Screening of crystals that contain chlorine for a target Young's modulus

A Young's modulus of 24.82 GPa, within 1.00 GPa, is the target for a search among 11 crystals that contain chlorine. The calculations use PET-OMAD-S+D3(BJ) in UPET, one candidate after another.

Each candidate's volume per atom, as found in earlier calculations, appears in the table below.

| candidate | volume per atom (Å³) |
|---|---|
| Mg6P3BrCl2 (R32) | 22.1 |
| CaCl2 (fluorite) | 23.4 |
| Cu4BrCl3 (P-43m) | 18.6 |
| MgCdCl4 (C2/m) | 22.2 |
| Mg4AsBr4Cl (P-6) | 26.3 |
| HfSnCl8 (P2) | 25.4 |
| Zn2NCl (P3m1) | 15.7 |
| Mg6P3Br2Cl (R32) | 22.7 |
| BaCl2 (fluorite) | 30.7 |
| CsRbAgSbCl6 (F-43m) | 28.2 |
| K4I2BrCl (Cm) | 35.1 |

The search is guided by a trend seen in earlier results for crystals that contain chlorine: where the volume per atom is larger, the Young's modulus is mostly lower.

The calculation for MgCdCl4 comes first and yields 34.19 GPa.

To lower the result, a crystal with a larger volume per atom is taken: Mg4AsBr4Cl (26.3 Å³). Its result is 25.44 GPa.

The result lies within the tolerance, so this crystal is the one sought. The search took two runs.